### Adjustment of biaxial strain in the (110) plane to set the strain normal to the plane of ScAlN2 (P4/mmm)

At which biaxial strain in the (110) plane does the strain normal to the plane of ScAlN2 (P4/mmm) come to 1.3 %, within 0.1 %? Runs with PBE in VASP were made to find out. Runs were possible only at the following settings: -2, -1, +1 and +2 %.

The first run, at -1 %, gave 0.7 %. The result up to this point was too low, and a crystal that is stretched in a plane usually gets thinner across it. The search therefore went on with -2 %, which gave 1.4 %.

This was close enough to 1.3 %, and the search was closed after two runs. By interpolation, 1.3 % itself corresponded to about -1.86 %.